The electron affinity of Bi3SbSe6 (single layer) as a function of the strain along the line at right angles to a shortest lattice vector under uniaxial stress

The question here is at which strain along the line at right angles to a shortest lattice vector under uniaxial stress the electron affinity of Bi3SbSe6 (single layer) comes to 5.21 eV, to within 0.01 eV. Calculations with PBEsol in GPAW 26.7.0 are used to find it. For this question, results are available only for -1, 0, +1 and +2 %.

Our starting point is +1 %. There the result is 5.15 eV. Since the result is too low and one run does not show which way to move, a second run follows at +2 %. It yields 5.21 eV. Since this falls within the tolerance, the search ends after two runs.